Finding a target surface energy among films with (110) faces that contain oxygen

We search 10 films with (110) faces that contain oxygen for a surface energy of 1.304 J/m², within 0.040 J/m², calculating one candidate at a time with rigid-ion Morse in LAMMPS 22 Jul 2025. We already know the mean nearest-neighbour distance of each candidate from previous calculations. The values are as follows.

\begin{tabular}{lrrr}
\hline
candidate & crystal structure & film & mean nearest-neighbour distance (Å) \\
\hline
Li2SiO3(110) & Cmc2\_1 & 9.2 Å & 1.6743 \\
LiCuO(110) & I4/mmm & 18.1 Å & 1.8951 \\
NiO(110) & rock salt & 7.3 Å & 2.0385 \\
Zn2GeO4(110) & I-42d & 5.0 Å & 1.7649 \\
ZrSiO4(110) & I4\_1/amd & 9.3 Å & 1.6918 \\
Ba2Sn3O8(110) & C2/m & 11.4 Å & 2.1030 \\
MgZn2O3(110) & Cmc2\_1 & 9.7 Å & 1.9369 \\
TiO2(110) & rutile & 9.6 Å & 1.8926 \\
Mg3Zn2O5(110) & I4/mmm & 8.6 Å & 2.0880 \\
ZnO(110) & zinc blende & 8.1 Å & 1.9242 \\
\hline
\end{tabular}

The choice follows a trend seen in earlier results for films with (110) faces that contain oxygen. Those with a larger mean nearest-neighbour distance mostly have a lower surface energy.

We start with Li2SiO3(110), whose surface energy comes out at 1.828 J/m². Too high. A larger mean nearest-neighbour distance should help, so we try Zn2GeO4(110) (1.7649 Å) and get 1.513 J/m². The value is too high. Next comes TiO2(110), whose mean nearest-neighbour distance of 1.8926 Å is larger, and it gives 1.710 J/m². The value for TiO2(110) departs from the target, against expectation. We keep in mind that the mean nearest-neighbour distance is only a guide, and go on. We need a lower value, so we choose MgZn2O3(110), with a larger mean nearest-neighbour distance of 1.9369 Å. Its result is 1.280 J/m². That value matches the target, 1.304 J/m², and the search ends after four runs.